The aim is to find the strain along [111] under uniaxial stress at which the maximum zone-centre phonon frequency without LO shift of YRh3C (Pm-3m) comes to 371 cm⁻¹, within 3 cm⁻¹. Calculations with PET-OMAD-S in UPET are used for this. Only the settings -1.5, 0, +1.5 and +3 % are available for runs.

A first run is made at 0 %. It gives 366 cm⁻¹.

The value is too low, but a single run does not indicate the direction. A second run at +1.5 % gives 365 cm⁻¹.

Since the last step went in the wrong direction, -1.5 % is tried next. The result is 379 cm⁻¹.

Neither -1.5 % nor 0 % gives a result within the tolerance, although the target of 371 cm⁻¹ lies between them and no setting exists between the two. Of these, 0 % is closer, with 366 cm⁻¹. By a straight line between the two results, the target would be reached at about -0.6 %.